Which of 9 crystals that contain carbon has a Young's modulus of 312.14 GPa, within 10.00 GPa? To answer this, the Young's modulus is calculated candidate by candidate at the PET-OMat-S level using UPET.

Previously computed values of the formation energy are collected for all candidates in the following table.

| candidate | structure | formation energy (eV/atom) |
|---|---|---|
| Ti3SnC4 | P-43m | 0.103 |
| Si5C | P3m1 | 0.254 |
| HfCrC2 | P4/mmm | -0.214 |
| Nb2C | CdI2 type | -0.504 |
| Si4Ge5Pb2C | P3m1 | 0.388 |
| Nb5CN4 | I4/m | -0.884 |
| ScVC2 | R-3m | -0.482 |
| Hf2Nb2CN3 | Pm | -1.294 |
| CsLu2AsC | P4mm | -0.402 |

For crystals that contain carbon, earlier data suggest that the Young's modulus is mostly lower where the formation energy is higher, which is used to direct the search.

1. The search starts with Hf2Nb2CN3, yielding 369.49 GPa.
2. Since the result lies above the target, the next candidate should have a higher formation energy. The choice is Nb5CN4 (-0.884 eV/atom), giving 309.63 GPa.

The target is met by Nb5CN4, at 309.63 GPa, after two runs.